### Finding the isotropic strain that gives K3Sb (P6_3/mmc) a chosen minimum direct gap

This section searches for the isotropic strain that gives K3Sb (P6_3/mmc) a minimum direct gap of 0.50 eV, within 0.01 eV, using PBEsol in the unnamed plane-wave code. The workflow can run calculations only at -3, -2.25, -1.5, -0.75 and 0 %.

A first run at 0 % yields 0.46 eV.

Since the first run already sat at one end of the range and fell short, the search can only continue in one direction. The next run uses −1.5 % and returns 0.54 eV.

Fitting a straight line to the last two runs places the target at about −0.75 %. We take −0.75 %, the nearest available setting, which yields 0.50 eV.

That is close enough to 0.50 eV to fall within the tolerance, and the search stops after three runs.